Among 13 films with (0001) faces, we look for an ionisation energy of 9.8 eV, to within 0.3 eV, running HSE06@PBE in GPAW for one candidate after another. Geometries come from an earlier relaxation with PBEsol. The band gap of each candidate is known from earlier calculations, as listed below.

| candidate | crystal structure | film | band gap (eV) |
|---|---|---|---|
| AlGaO3(0001) | R-3 | 4.4 Å | 4.56 |
| Lu2S3(0001) | R-3c | 12.0 Å | 3.30 |
| GaInO3(0001) | R-3 | 4.7 Å | 2.90 |
| Ga2O3(0001) | R-3c | 6.7 Å | 4.87 |
| SiO2(0001) | P3_221 | 10.9 Å | 5.68 |
| Ga2Se3(0001) | P6_122 | 6.4 Å | 2.63 |
| MgSnO3(0001) | R-3 | 14.1 Å | 4.59 |
| Si7Se2O12(0001) | – | 13 Å, Se at the surface | 3.62 |
| K3Sb(0001) | P6_3/mmc | 16.0 Å | 1.00 |
| Rb3Sb(0001) | P6_3/mmc | 11.1 Å | 0.75 |
| CaMg2Bi2(0001) | P-3m1 | 15.2 Å | 1.24 |
| GeO2(0001) | P3_121 | 5.7 Å | 3.85 |
| Mg2Pt3O8(0001) | R-3m | 14.5 Å | 3.06 |

Among films with (0001) faces, earlier results show that a larger band gap mostly goes with a higher ionisation energy, and the choice follows this. For Ga2Se3(0001), the first candidate, the ionisation energy is 6.2 eV. With the value too low, Ga2O3(0001) is tried next for its larger band gap of 4.87 eV. Result: 8.5 eV. That is too low, so a crystal with a larger band gap is next: SiO2(0001), whose band gap is 5.68 eV. It gives 9.8 eV. That matches the target of 9.8 eV, so this is the crystal the search was looking for. Total: three runs.